**Pressure needed to reach a target volume per atom in Al3InP4 (Pm)**

We look for the pressure at which the volume per atom of Al3InP4 (Pm) equals 21.490 Å³, allowing a tolerance of 0.020 Å³. The answer comes from calculations with PET-MAD-S 1.6 in UPET 0.3.1. The runs were limited to 0, 0.5, 1 and 1.5 GPa, and any answer has to be chosen from among these settings.

Run one is made at 0 GPa. It gives 21.752 Å³.

Because pressure lowers the volume per atom, a result that is too high tells us which side to search on. The next run uses 0.5 GPa and gives 21.613 Å³.

The last two results, joined by a straight line, reach the target at about 0.94 GPa. Taking the nearest available setting, 1 GPa, gives 21.478 Å³.

Since this lies within the tolerance, the search is finished.